**Pressure and the density of GeTe (R3m)**

Calculations with LDA in SIESTA are used to locate the pressure at which the density of GeTe (R3m) equals 6.927 g/cm³ to within 0.030 g/cm³. Runs are available only at 0, 1.5, 3 and 6 GPa.

We begin at 0 GPa and obtain 6.291 g/cm³. The result so far is too low. Since pressure raises the density, the next run uses 1.5 GPa, which gives 6.470 g/cm³. A straight line through the last two runs reaches the target at about 5.3 GPa. The nearest available setting, 6 GPa, gives 6.915 g/cm³. This meets the target of 6.927 g/cm³ within the allowed deviation. No further runs are needed.